Which of the crystals that contain sulfur has the wanted minimum direct gap

The task: among 11 crystals that contain sulfur, find one with a minimum direct gap of 2.1 eV, within 0.1 eV. Each candidate is calculated in turn with revPBE+D3(BJ) in Quantum ESPRESSO. Structure relaxation was done separately, with PBEsol.

Known beforehand is the mean atomic mass of each candidate:

| candidate | structure | mean atomic mass (u) |
|---|---|---|
| Na2Li2SO | R-3m | 17.99 |
| Zn3Cd2SeS4 | R3m | 62.82 |
| Zn4SnS6 | Cc | 52.05 |
| Cd4Hg2SeS5 | P3m1 | 90.84 |
| MgPbSeS | R3m | 85.63 |
| CdPbSeS | R3m | 107.66 |
| Mg3Te2S | P-3m1 | 60.03 |
| Zn4SiS6 | Cc | 43.81 |
| Zn2SeS | Cm | 60.45 |
| CuAgS | Cmcm | 67.83 |
| Ga2CS | R3m | 45.88 |

A rule from earlier results applies to crystals that contain sulfur. Those with a higher mean atomic mass mostly have a smaller minimum direct gap. So the mean atomic mass guides the choice. First up: CdPbSeS, with a minimum direct gap of 1.0 eV. Too low. We move to a lower mean atomic mass and pick Mg3Te2S (60.03 u). The result is 1.3 eV. This falls short. A lower mean atomic mass should help, so Na2Li2SO is tried. Its mean atomic mass is 17.99 u, its result 2.0 eV. It meets the tolerance. This crystal is the answer, found after three runs.